### Which pressure gives Ga2O3 (C2/m) the right density

At which pressure does Ga2O3 (C2/m) reach a density of 5.76 g/cm³, within 0.01 g/cm³? We answer that by running PBE calculations in VASP. The runs are limited to 0, 1.5, 3 and 6 GPa, with nothing in between.

First try: 1.5 GPa, which gives 5.71 g/cm³. So far the result is too low. The physics helps here: pressure raises the density. Following that, we pick 3 GPa, which comes out at 5.76 g/cm³. So we're within the tolerance, and that ends the search.